For ScInN2 (R-3m), the question is which strain along [0001] under uniaxial stress brings the mean nearest-neighbour distance to 2.283 Å within 0.001 Å. Calculations with PBE in Quantum ESPRESSO 7.5 were used to find out. The calculations were limited to the settings -0.75, 0, +0.75 and +1.5 %. Any answer therefore refers to one of these values rather than to a point in between.

I started at 0 %, which gives 2.285 Å.

It is known that stretching a crystal usually moves its atoms apart. As the result up to this point was too high, this pointed towards −0.75 %, which gave 2.282 Å.

The result is within the tolerance of the target, so the search finished after two runs.